### Which of the crystals that contain selenium has the mean nearest-neighbour distance we want

Let's search 11 crystals that contain selenium for one whose mean nearest-neighbour distance comes to 2.4784 Å, within 0.0200 Å, calculating one candidate at a time with MS2 in VASP. The table gives the mean atomic mass for all the candidates, known beforehand.

```
candidate,structure,mean atomic mass (u)
ZnCdSe2,P-4m2,84
MgHgSe2,P-4m2,96
MoSnSe4,I-4,88
AlAgSe2,I-42d,73
Mg2CdHgSeS3,Amm2,67
Cs2SnSe3,C2/m,104
Mg3CdSeS3,Amm2,45
Cd3Hg2Se5,I-4m2,113
Mg2HgPbSe4,P3m1,97
CdSe,wurtzite,96
SrSe,rock salt,83
```

Earlier results for crystals that contain selenium show that those with a higher mean atomic mass mostly have a larger mean nearest-neighbour distance, so we use that to choose.

Our first calculation is for Cs2SnSe3, which comes to 2.8870 Å. The value is too high. A crystal with a lower mean atomic mass is taken next, Mg2CdHgSeS3 (67 u), and gives 2.4928 Å. So the search is over, since this crystal is the one being looked for.